## Locating a target band gap among crystals that contain nitrogen

A crystal with a band gap of 1.38 eV, within 0.10 eV, was searched for among 13 crystals that contain nitrogen. To this end, the band gap was computed with CP2K, using revPBE+D3(BJ), for one candidate at a time. Below, the volume per atom known from earlier calculations is tabulated for each of the candidates.

```
candidate          volume per atom (Å³)
Al6As2PN3 (Cm)                    14.74
AlN (rock salt)                    7.99
Ge3N4 (P6_3/m)                    12.48
AlIn2N3 (P-3m1)                   11.16
GaN (rock salt)                    9.51
BN (rock salt)                     5.21
AlGa3As2N2 (Fmm2)                 16.24
GaB3PN3 (Pmm2)                    11.23
Al3GaAs2N2 (Fmm2)                 15.55
Al2PN (R3m)                       14.46
GaAlN2 (R3m)                      10.87
Al2AsN (P-4m2)                    15.17
Ga4InN5 (I-4m2)                   12.32
```

Among crystals that contain nitrogen, a larger volume per atom has been found in earlier results to go mostly with a smaller band gap, and the selection was guided accordingly.

1. The calculation for Al2AsN, chosen as the first candidate, yielded 0.00 eV.
2. As the value was too low, Ga4InN5 was taken next because of its smaller volume per atom of 12.32 Å³. A value of 0.99 eV was obtained.
3. According to a linear estimate, the target corresponded to a volume per atom of about 11.20 Å³. The next candidate was GaB3PN3 (11.23 Å³), which gave 1.37 eV.

Agreement within the tolerance was thereby obtained, and the search among the crystals was ended after three runs.